Which of 9 crystals of space group P31m has a band gap of 3.8 eV within 0.1 eV? Candidates calculated in turn with optB88-vdW using SIESTA. Geometry from a prior relaxation with PBE.

Listed below: candidates and mean atomic mass (known beforehand).

```
candidate      mean atomic mass (u)
AlGa5N6                          38
Al5GaSb6                         78
Al5GaAs6                         55
Ca3Zn6BiAs3P2                    67
Al5GaP6                          33
Al5GaN6                          24
AlIn5N6                          57
AlB5N6                           14
Ca3Zn6Bi2As3P                    79
```

Previous results for crystals of space group P31m: higher mean atomic mass, mostly smaller band gap. Used to order the candidates. Start with AlGa5N6: 2.2 eV. To bring the result up, AlB5N6 is calculated next, with a lower mean atomic mass of 14 u. It gives 5.4 eV. Linear estimate: mean atomic mass about 26 u. Closest remaining candidate Al5GaN6 (24 u): 3.8 eV. This crystal fits. No further candidates checked.